### Selection of a crystal with a target gap between filled and empty levels from point defects in crystals that contain germanium

Among 8 point defects in crystals that contain germanium, the one with a gap between filled and empty levels of 3.08 eV, within 0.10 eV, was sought. The gap between filled and empty levels was calculated for one candidate at a time with HSE06 in the unnamed code. For each candidate, the change in volume per atom is known from previous calculations and is shown in the table below.

```
candidate    crystal structure                      defect  change in volume (%)
ZnGeN2                  Pna2_1   F-doped, cell of 32 atoms                 0.984
CuAgHgGeTe4                I-4  Sb-doped, cell of 32 atoms                 2.122
ZnGeSb2                  I-42d  Sn-doped, cell of 32 atoms                 0.000
MgGeP2                   I-42d                      10% Ag                -0.403
Si6Ge3Sn                  Imm2   P-doped, cell of 30 atoms                -0.790
Mg2GeO4                 spinel   S-doped, cell of 56 atoms                 2.696
GeSe2                    I-42d  Te-doped, cell of 48 atoms                 0.912
Ag2HgGeTe3S                 Cm  Se-doped, cell of 32 atoms                 0.494
```

Earlier results for point defects in crystals that contain germanium show that those with a larger change in volume per atom mostly have a larger gap between filled and empty levels. This relation was used to guide the choice of candidates.

The calculation for MgGeP2 with 10% Ag, taken first, gave 0.23 eV. This result is too low, so a candidate with a larger change in volume per atom was taken next: F-doped ZnGeN2, with a change in volume per atom of 0.984 %. It gave 3.09 eV. With this, the sought crystal was found after two runs in total.